To find the strain along [010] under uniaxial stress at which AlGa2As3 (Imm2) attains a volume per atom of 22.768 Å³, within 0.020 Å³, we performed a series of PBE+D4 calculations with VASP. Since runs are possible only at 0, +1, +2 and +3 %, the answer is restricted to these values.

An initial calculation at +2 % yields 22.990 Å³. It is known that stretching a crystal usually gives it more volume. As the current result was too high, this pointed to +1 % as the next setting, and the run there gave 22.877 Å³. Drawing a straight line through the last two points suggests that the target is reached at roughly 0.0 %. At the nearest available setting, 0 %, the calculation yields 22.762 Å³. The result is thus within the tolerance, and the search concluded after three runs in total.